Question: what shear strain between [1-100] and [11-20] gives SnS2 (CdI2 type) a band gap of 3.28 eV, within 0.01 eV? Runs at several settings with r2SCAN0 in VASP 6.6.1 answer it. These values rest on structures relaxed earlier with HSE06+D3. Possible runs are restricted to the settings 0, +1.2, +2.4 and +3.6 %.

A first calculation at +3.6 % gives 3.12 eV. First run: extreme setting, value too low. Only the settings on one side remain, so +2.4 % comes next. Result: 3.20 eV.

The linear estimate from the last two runs is about +1.2 %. The nearest setting that can be used is +1.2 %. It gives 3.26 eV. The change went the right way, so we go on to 0 %. The result is 3.32 eV. The search ends without a match. The target 3.28 eV lies between the results for 0 % and +1.2 %, which are neighbouring settings, but neither result is within the tolerance. The closer one is +1.2 %, with 3.26 eV. A straight line between the two results reaches the target at about +0.8 %.